At which biaxial strain in the (0001) plane does the strain normal to the plane of ZnCdTe2 (P3m1) come to −1.945 %, within 0.200 %? Calculations with PBEsol in VASP are used to answer this. Calculations are available only at the following settings: -3, -1.5, +1.5 and +3 %.

The first run, at −3 %, gives 2.031 %. It is known that a crystal that is stretched in a plane usually gets thinner across it. As the value was too high, the search moved to +1.5 %, and the result was −0.975 %.

Linear estimation from the last two runs places the target near +3.0 %. The closest available setting, +3 %, gives −1.925 %. This lies within the tolerance of the target value, and the search ends here.